Searching crystals of space group P3m1 that contain carbon for a chosen formation energy

In this example, the question is which of 12 crystals of space group P3m1 that contain carbon has a formation energy of 1.133 eV/atom, within 0.050 eV/atom. We calculate the formation energy for one candidate at a time, using rVV10 in VASP. Since the volume per atom of each candidate was calculated earlier, we can list it right away:

| candidate | volume per atom (Å³) |
|---|---|
| Pb2Te5SeC | 30.41 |
| Si3GeSnC3 | 14.64 |
| ZrSi3Ge2C2 | 15.68 |
| GeSnPb3C3 | 22.27 |
| HfSi3Ge2C2 | 15.58 |
| TaNbC | 14.40 |
| Si3Ge2SnC2 | 16.72 |
| Si3SnPbC3 | 15.66 |
| GeSn5C4 | 19.10 |
| AlBTeC | 15.87 |
| GePb5C4 | 22.30 |
| GePb4C3 | 22.95 |

Earlier results for crystals of space group P3m1 that contain carbon show that those with a larger volume per atom mostly have a higher formation energy. We can use this to guide the choice.

To start, we calculate GeSn5C4 and obtain 0.763 eV/atom.

This is too low, so a crystal with a larger volume per atom is taken next: GePb5C4, with 22.30 Å³. It gives 1.272 eV/atom.

From the last two results, a linear estimate points to a volume per atom of roughly 21.43 Å³. We try GeSnPb3C3, whose volume per atom of 22.27 Å³ is nearest, and obtain 1.138 eV/atom.

Here we have found the crystal we wanted, after three runs.